Among 12 crystals that contain mercury, one is sought whose band gap equals 3.22 eV to within 0.10 eV. Candidates are calculated one by one with HSEsol in VASP 6.6.1. The structures used here are those obtained by relaxation with PBEsol.

For all candidates, the mean atomic mass is known in advance. The values are as follows.

```
candidate,mean atomic mass (u)
MgZn2Hg3Te6 (P3m1),126.87
MgHgTeSe (Pmm2),107.87
HgCdTe2 (P-4m2),142.05
HgSnPb3S5 (I4mm),110.12
Au2HgSiTe4 (I-42m),141.63
Zn2HgTe3 (P3m1),119.02
Lu2HgS4 (spinel),96.97
LiHgPO4 (Pnma),43.21
CsRbMnHgF6 (P4/nmm),58.79
Hg2TeS (R3m),140.21
HgF2 (fluorite),79.53
CoHg5O6 (P3m1),96.49
```

Among crystals that contain mercury, a higher mean atomic mass has mostly gone with a smaller band gap in earlier results. The choice of candidates follows this.

The first candidate is HgCdTe2. Its band gap comes out as 0.56 eV. A value below the target calls for a lower mean atomic mass. The choice is CsRbMnHgF6, whose mean atomic mass is 58.79 u, and its result is 1.83 eV. Since the value is too low, the search moves to a lower mean atomic mass. LiHgPO4, with 43.21 u, gives 3.17 eV. The search is complete. This crystal is the one that was looked for.